The question was which of 9 crystals of space group P6/mmm has a bulk modulus of 97 GPa, within 10 GPa. The bulk modulus had to be calculated with PBEsol in CP2K 2026.2 for one candidate at a time.

Earlier calculations provide the mean nearest-neighbour distance for all of the candidates, which I list here.

| candidate | mean nearest-neighbour distance (Å) |
|---|---|
| Zr | 2.970 |
| SrIn2 | 3.109 |
| MoB2 | 1.962 |
| VB2 | 1.910 |
| NbB2 | 2.004 |
| SrGa2 | 2.796 |
| YB2 | 2.160 |
| HfB2 | 2.037 |
| TaB2 | 1.994 |

To choose the next candidate, I relied on earlier results for crystals of space group P6/mmm: those with a larger mean nearest-neighbour distance mostly show a lower bulk modulus.

I began with NbB2, whose bulk modulus came out as 300 GPa. To bring the value down, the next crystal needed a larger mean nearest-neighbour distance. I took Zr, with 2.970 Å, and the result was 101 GPa. This is the crystal I was looking for, so the search ends here.